Using SIESTA 5.4.2 with PBEsol, we search for the biaxial strain in the (0001) plane that gives YB2 (P6/mmm) a density of 5.09 g/cm³, accepting any result within 0.01 g/cm³ of this value. The setup permits computations at 0, +0.8, +1.6 and +2.4 %, and no further settings are included in the series.

We begin at 0 %, where the calculation yields 5.16 g/cm³. As the current result is too high and stretching a crystal usually lowers its density, the search continues on the side this indicates, with +0.8 %. That run gives 5.09 g/cm³. With this value inside the tolerance, the search is complete after two runs.